Which of the films with (001) faces has the wanted ionisation energy

We search 12 films with (001) faces for an ionisation energy of 7.41 eV, with a tolerance of 0.10 eV. Candidates are calculated one by one using PBEsol in Quantum ESPRESSO 7.5. For each candidate the band gap is already known from previous calculations, as shown below.

| candidate | crystal structure | film | band gap (eV) |
|---|---|---|---|
| BaCl2(001) | Pnma | 14.0 Å | 5.12 |
| Sr2TiO4(001) | I4/mmm | 6.3 Å | 1.94 |
| TiO2(001) | rutile | 5.9 Å | 2.72 |
| PbSO3(001) | Pnma | 6.8 Å | 3.44 |
| KClO4(001) | Pnma | 10.9 Å | 5.67 |
| AlHO2(001) | Pa-3 | 4.8 Å | 4.32 |
| ZnO(001) | rock salt | 17.1 Å | 0.81 |
| LiMgN(001) | Pnma | 12.5 Å | 0.47 |
| Ga2AsP(001) | C2/m | 6.7 Å | 0.57 |
| AlGaSi2O7(001) | – | 9 Å, Ga at the surface | 4.06 |
| HfSO(001) | P2_13 | 8.4 Å | 2.19 |
| CaTiO3(001) | Pnma | 8.0 Å | 2.29 |

Among films with (001) faces, a larger band gap has mostly gone with a higher ionisation energy in earlier results. The search uses this to choose candidates.

1. We start with HfSO(001) and obtain an ionisation energy of 5.11 eV.
2. The value is too low. BaCl2(001), with a larger band gap of 5.12 eV, comes next and gives 6.64 eV.
3. Since the value is below the target, the next choice is KClO4(001), whose band gap is larger at 5.67 eV. The result is 7.43 eV.

This is the crystal the search was looking for.